From 9 crystals that contain silicon, a crystal with an elastic constant C44 of 74.8 GPa, within 2.0 GPa, was sought. Each candidate was calculated individually with AM05 in VASP.

For each candidate, the volume per atom was already available from earlier calculations and is listed here.

| candidate | structure | volume per atom (Å³) |
|---|---|---|
| OsSi | CsCl type | 12.581 |
| SiC | zinc blende | 10.331 |
| Sr2SiO4 | I4/mmm | 11.989 |
| SiGe | zinc blende | 21.514 |
| LiPd2Si | Heusler | 12.646 |
| SiGe | R-3m | 21.526 |
| Mg2Si | antifluorite | 21.111 |
| SiO2 | P3_221 | 13.378 |
| NiSi2 | fluorite | 12.955 |

Among crystals that contain silicon, earlier results showed that the elastic constant C44 was mostly lower where the volume per atom was larger, and candidates were chosen accordingly. Starting with Mg2Si, we obtained 46.5 GPa. As the last result was too low, the search moved to a smaller volume per atom and took SiO2 (13.378 Å³), giving 52.3 GPa. Since the value fell short of the target, the next candidate had a smaller volume per atom. This was Sr2SiO4 (11.989 Å³), which gave 73.9 GPa. With this result, the crystal that was looked for had been found.